This page records a search for the biaxial strain in the (001) plane that brings the volume per atom of AlGaPN (Pmm2) to 15.328 Å³ (tolerance 0.030 Å³), using PBEsol in VASP 6.6.1. Runs are possible at -2, -1, 0, +1 and +2 % and at no other settings.

First run: +1 %, result 15.196 Å³.

The result so far is too low. Since stretching a crystal usually gives it more volume, I moved to +2 %, which gives 15.314 Å³.

That is close enough to 15.328 Å³, so I ended the search here.